The mean nearest-neighbour distance of LaPt5 (P6/mmm) is to be brought to 2.738 Å, within 0.002 Å. The required shear strain between [1-100] and [11-20] is found by runs with PET-OMAD-S, done in UPET 0.3.1. Runs are possible only at 0, +1.8, +3.6 and +5.4 %.

First, 0 % is tried. It gives 2.761 Å. Too high a value was returned by the first run. That run had been made at an extreme setting. For this reason the remaining candidates all lie on one side, and +3.6 % is taken next. The result is 2.739 Å. The target of 2.738 Å is met at +3.6 %, with 2.739 Å. All together, two runs were needed.